r2SCAN+D3(BJ) calculations in GPAW, one candidate at a time, seek an effective hole mass of 3.43 mₑ (within 0.07 mₑ) among 12 crystals of three elements. The crystal structures were relaxed beforehand with PBE. The minimum direct gap of each candidate is known from earlier calculations:

| candidate | minimum direct gap (eV) |
|---|---|
| GaAlSb2 (P3m1) | 0.642 |
| GaInP2 (P3m1) | 0.998 |
| Al3AsP2 (Pmn2_1) | 1.655 |
| Al2AsP (P3m1) | 2.254 |
| AlGa5As6 (C222) | 0.861 |
| NaAsF4 (R-3m) | 4.201 |
| Ga6As5P (Cm) | 0.887 |
| K2CuAs (Cmcm) | 1.493 |
| CsCu3S2 (P-3m1) | 2.065 |
| BaMgS2 (R-3m) | 3.102 |
| K6HgTe4 (P6_3mc) | 1.672 |
| Al3SbAs2 (P3m1) | 0.986 |

For crystals of three elements, earlier results link a larger minimum direct gap mostly to a larger effective hole mass. The search uses this to choose candidates.

The first candidate is GaInP2, with an effective hole mass of 0.24 mₑ. This is too low, so a crystal with a larger minimum direct gap comes next: BaMgS2, with 3.102 eV. It gives 0.50 mₑ. Too low, hence a larger minimum direct gap. NaAsF4, at 4.201 eV, gives 3.42 mₑ. The result is within the tolerance, and this crystal is the one sought.